We seek the biaxial strain in the (0001) plane that brings the density of HfSe2 (CdI2 type) to 8.4 g/cm³. The tolerance is 0.1 g/cm³. Calculations use LDA in SIESTA. Calculations are available only at -3, -1.5, 0, +1.5 and +3 %.

The first run, at 0 %, gives 8.0 g/cm³. The current result is too low. It is known that stretching a crystal usually lowers its density. The search therefore moves to −3 %, which gives 8.4 g/cm³. The result lies within the tolerance. The search ends after two runs.